Task: among 12 crystals that contain nitrogen, find one with a density of 6.6 g/cm³, within 0.2 g/cm³. Method: vdW-DF3-opt1. Program: Quantum ESPRESSO. One candidate per run.

The candidates, with their known mean atomic mass:

| candidate | structure | mean atomic mass (u) |
|---|---|---|
| BN | P6_3/mmc | 12.4 |
| AgPN2 | I-42d | 41.7 |
| H5C5N3O | P-1 | 8.8 |
| B3P2N | Cmcm | 18.1 |
| GaN | rock salt | 41.9 |
| MgScNO | P4/mmm | 24.8 |
| Mg2PN3 | Cmc2_1 | 20.3 |
| Ag2AsPN4 | I-4 | 47.2 |
| AlN | rock salt | 20.5 |
| Al2PN | P3m1 | 24.7 |
| ZnGaNO | Pmc2_1 | 41.3 |
| BaPbNCl | Pmm2 | 98.5 |

Earlier data on crystals that contain nitrogen: mean atomic mass and density mostly rise together. So a higher mean atomic mass points to a higher density. This guides the selection.

Run 1 is for AlN. It gives 4.1 g/cm³. The last result is too low, so the search moves to a higher mean atomic mass. Ag2AsPN4 (47.2 u) gives 6.6 g/cm³. This is the crystal we were looking for. No further candidate is needed.